The question is which of 8 films that contain nitrogen reaches an ionisation energy of 6.68 eV, within 0.05 eV. Candidates are calculated one after another using vdW-DF2 in SIESTA 5.4.2. These calculations use structures previously relaxed with PBE.

From earlier calculations, band gap for each candidate is as follows.

```
candidate,crystal structure,film,band gap (eV)
BN(10-10),wurtzite,8.8 Å,4.005
Sc5GaN6(100),C2/m,20.3 Å,0.297
ZnGeN2(11-20),R3m,8.1 Å,0.377
MgSnN2(11-20),P3m1,3.5 Å,1.266
Ga2PN(11-20),P3m1,7.1 Å,1.006
MgSiN2(010),Pna2_1,16.2 Å,3.069
B2PN(11-20),R3m,7.3 Å,0.615
ScInN2(010),C2/m,6.5 Å,0.359
```

The choice follows earlier results for films that contain nitrogen: those with a larger band gap mostly have a higher ionisation energy as well.

Starting with MgSnN2(11-20): 5.66 eV. That is below the target, so the next candidate should have a larger band gap: MgSiN2(010), whose band gap is 3.069 eV. It gives 5.64 eV. Against the rule of thumb, MgSiN2(010) moved the result away from the target. So the band gap is not the only factor. Searching on. To raise the result, the next crystal has a larger band gap: BN(10-10), at 4.005 eV. Its calculation gives 6.70 eV. That matches the target of 6.68 eV within the tolerance. Search done after three runs.